### Picking a crystal by its maximum atomic spin moment among crystals of space group Cmcm

So we have 10 crystals of space group Cmcm to pick from. Target maximum atomic spin moment: 3.62 μB, tolerance 0.20 μB. Calculations are PBE+U in VASP 6.6.1, one crystal at a time. First, the volume per atom of each candidate. These come from earlier calculations.

```
candidate,volume per atom (Å³)
Na3Fe2O4,14.4
Gd2Ga9Ir3,17.1
GdPdPb2,26.3
K3MnNiO4,17.5
Ca3NiRu2O9,12.0
RbLiVO3,15.9
Na3Co2O4,13.3
Gd3GaCo3,19.5
Rb3FePdO4,20.4
Gd2Al9RhIr2,17.0
```

We look at earlier results for crystals of space group Cmcm. Those with a larger volume per atom mostly show a larger maximum atomic spin moment. So we choose with that in mind. For Gd3GaCo3, the maximum atomic spin moment is 7.01 μB. That's our starting point. The value is too high, so we move to a smaller volume per atom. We take Na3Co2O4 (13.3 Å³) and get 1.72 μB. Linear estimate: a volume per atom of about 15.5 Å³. Closest remaining: RbLiVO3, at 15.9 Å³. Value: 1.05 μB. The result for RbLiVO3 moved away from the target. That goes against the rule of thumb. So the volume per atom isn't all that counts. We keep going. Since the value is too low, the next candidate should have a larger volume per atom. We choose K3MnNiO4 (17.5 Å³), which gives 3.79 μB. That is within the tolerance of the target. So we have found it, after four runs.